Which of 9 crystals of space group I-4 that contain phosphorus has a Young's modulus of 115 GPa, within 3 GPa, is determined by calculating the Young's modulus for one candidate at a time with PBEsol in GPAW.

For each candidate, the volume per atom has been obtained in earlier calculations. The values are as follows.

```
candidate  volume per atom (Å³)
AlIn4SbP4                 25.66
Be2GeSnP4                 18.47
Cd2SiGeP4                 21.54
LiZnPTe4                  30.12
BPO4                      10.65
ZnAgPS4                   21.37
InCuSn2P4                 23.07
Zn2GeSnP4                 21.01
Al4SbAs2P                 23.70
```

For crystals of space group I-4 that contain phosphorus, earlier results indicate that the Young's modulus is mostly lower where the volume per atom is larger. Candidates are chosen accordingly.

A value of 139 GPa is calculated for the first candidate, Be2GeSnP4. A larger volume per atom is sought because the last value is too high. The candidate Cd2SiGeP4 (21.54 Å³) is taken and gives 100 GPa. By linear estimate, the target corresponds to a volume per atom of about 20.36 Å³. The next candidate is therefore Zn2GeSnP4, whose volume per atom is 21.01 Å³. It gives 113 GPa. This result is close enough to 115 GPa, and the crystal is taken as the one sought. In total, three runs were made.